# Screening crystals of three elements by bulk modulus

This search covers 13 crystals of three elements. The goal is a bulk modulus of 114.7 GPa, within 5.0 GPa. Each candidate is calculated in turn with PET-OMat-S in UPET 0.3.1.

The table below lists the volume per atom of each candidate. These values come from earlier calculations.

| candidate | structure | volume per atom (Å³) |
|---|---|---|
| Al5InP6 | Cm | 21.706 |
| Ru4SiC3 | R3 | 11.939 |
| AlCu2W | P4/mmm | 13.379 |
| RuSbAs | Pmn2_1 | 19.459 |
| CaMnPb | P4/nmm | 26.227 |
| InBAs2 | P-4m2 | 20.888 |
| TiNb3Co8 | P3m1 | 12.555 |
| K2PbP3 | R-3m | 24.479 |
| MnPtS2 | C2/m | 18.101 |
| Pd4Se3S5 | R3 | 18.725 |
| CsMgF3 | cubic perovskite | 15.400 |
| GaIn4P5 | Imm2 | 25.236 |
| Hf3TaSi8 | C222 | 15.809 |

For crystals of three elements, earlier data link volume per atom and bulk modulus in opposite directions. A larger volume per atom mostly comes with a lower bulk modulus. The search follows this link.

1. The search starts with CaMnPb. The result is 40.8 GPa.
2. The value is too low. The next crystal, RuSbAs, has a smaller volume per atom of 19.459 Å³. The result is 127.1 GPa.
3. A straight line through the last two results puts the target at a volume per atom of about 20.431 Å³. Of the crystals left, InBAs2 comes nearest, with 20.888 Å³. It gives 74.2 GPa.

The search stops with no crystal found. To fit, a crystal would need a volume per atom of at least 19.459 Å³ and at most 20.888 Å³. This follows from the results of three runs and from the rule used to pick candidates. No remaining candidate has such a volume per atom. The nearest value came from RuSbAs, which has 127.1 GPa.